For TaV2 (cubic Laves), the biaxial strain in the (001) plane is sought at which the density comes to 10.47 g/cm³ within 0.01 g/cm³. The runs use PET-OMAD-S in UPET 0.3.1. Calculations are available only at the following settings: 0, +1, +2 and +3 %.

At 0 %, the first run yields 10.73 g/cm³. It is known that stretching a crystal usually lowers its density. As the value is too high, the search moves to +1 % and obtains 10.64 g/cm³. A linear estimate from the last two runs points to about +2.9 %. The closest setting available is +3 %, which gives 10.47 g/cm³. The target of 10.47 g/cm³ is thus met within the tolerance, and the search stops here.